## Selecting from crystals that contain arsenic by volume per atom

The task is to find, among 12 crystals that contain arsenic, one whose volume per atom equals 22.133 Å³ within 0.400 Å³. Calculations with PBEsol in VASP 6.6.1 are done one candidate at a time. The table gives the mean atomic mass of each candidate. These values are known in advance.

```
candidate,mean atomic mass (u)
Sb3As4P (R3m),87.0
Mg3SbAs (Pmm2),53.9
Ga4InAs2P3 (R3m),63.6
Ga3InSbAs2P (Pmm2),78.3
AgAsO3 (R-3c),46.2
In6AsP5 (P-4m2),76.6
Al2InAsN2 (Imm2),45.3
In4As3P (P-4m2),89.4
Mg4AgAs3 (P-6m2),53.7
Al8AsP7 (R3),31.7
Zn3Ge2As2O2 (I4/mmm),58.1
LuAsS4 (I4_1/amd),63.0
```

We draw on earlier results for crystals that contain arsenic. In these, a higher mean atomic mass usually comes with a larger volume per atom. The search is guided accordingly.

1. First, Mg3SbAs is calculated. Its volume per atom is 26.228 Å³.
2. The result lies above the target. We therefore turn to a crystal with a lower mean atomic mass: Al8AsP7, at 31.7 u. Its value is 18.912 Å³.
3. A straight line through the last two results puts the target at a mean atomic mass of about 41.5 u. Of the remaining candidates, Al2InAsN2 comes nearest, at 45.3 u. It gives 15.242 Å³.
4. The result for Al2InAsN2 moved away from the target, against the rule of thumb. The mean atomic mass is not all that counts. The search continues. Since the value is too low, the next candidate is Mg4AgAs3, whose mean atomic mass is higher (53.7 u). Result: 21.891 Å³.

The result matches the target of 22.133 Å³. This crystal is the one sought.